Ionisation energy among films with (010) faces

Which of these 11 films with (010) faces reaches an ionisation energy of 5.31 eV? A miss of up to 0.05 eV is allowed. We compute the ionisation energy of one candidate after another, using PBE in Quantum ESPRESSO. We start from known values. Earlier calculations give the band gap listed here for each candidate.

| candidate | crystal structure | film | band gap (eV) |
|---|---|---|---|
| ZnCdHgS3(010) | Cm | 6.1 Å | 1.53 |
| SiSn(010) | Imm2 | 7.4 Å, H-capped | 0.98 |
| Al2Ga4Sb4AsP(010) | – | 9 Å, P at the surface | 0.65 |
| Pb2O3(010) | P2_1/c | 8.6 Å | 1.00 |
| Zn2CdSe2S(010) | Cm | 4.1 Å | 2.27 |
| MgZn2CdO4(010) | Cm | 5.1 Å | 1.50 |
| GaIn3Sb4(010) | Cm | 6.9 Å | 0.27 |
| BiSb(010) | P2_1/m | 11.2 Å | 0.16 |
| GaInAsP(010) | Cm | 10.3 Å | 0.98 |
| Zn4SeS3(010) | Cm | 9.8 Å | 2.16 |
| Cd5Te3Se2(010) | Cm | 6.9 Å | 1.42 |

Earlier work on films with (010) faces helps here. In those crystals, the ionisation energy mostly rises as the band gap rises. So we pick candidates accordingly. Our first choice is ZnCdHgS3(010). The calculation gives 5.84 eV. That is too high. So we pick a crystal with a smaller band gap: SiSn(010), whose band gap is 0.98 eV. It gives 4.75 eV. The last two results, joined by a straight line, point to a band gap of roughly 1.26 eV. Next: Cd5Te3Se2(010) (1.42 eV), result 5.41 eV. This is above the target. Next comes Pb2O3(010), whose band gap is smaller: 1.00 eV. It gives 5.31 eV. The search ends here. This crystal is the one.